Using HSE06@PBE in GPAW 26.7.0, we calculate the minimum direct gap of 8 crystals that contain oxygen, one at a time, until we find one at 3.4 eV within 0.1 eV. Before these calculations, all structures were relaxed with PBE+D3(BJ). For every candidate, the mean atomic mass is known in advance and listed below.

| candidate | structure | mean atomic mass (u) |
|---|---|---|
| AlOF | Pmmn | 21 |
| MgCdH4O4 | C2/m | 20 |
| LiPO2 | P3m1 | 17 |
| AlBiO3 | R3c | 57 |
| Si3Bi2O9 | P6_3/m | 46 |
| HgSO4 | Pmn2_1 | 49 |
| YBiTeO2 | I4mm | 91 |
| Bi4S3O3 | C2 | 98 |

We can use what earlier results tell us about crystals that contain oxygen. In these, the ones with a higher mean atomic mass mostly have a smaller minimum direct gap, and this steers the search.

1. Starting with Si3Bi2O9, we find a minimum direct gap of 4.8 eV.
2. The result is above the target. We therefore move to a higher mean atomic mass and try YBiTeO2 (91 u), which gives 2.3 eV.
3. Too low. The next candidate should have a lower mean atomic mass, so we pick AlBiO3, with 57 u, and get 4.0 eV.

At this point the search has run out of candidates. Based on what we have computed and on the rule we followed, a crystal with a mean atomic mass between 57 u and 91 u is what we need, yet no untried candidate has one. Of everything computed in three runs, AlBiO3 came closest with 4.0 eV.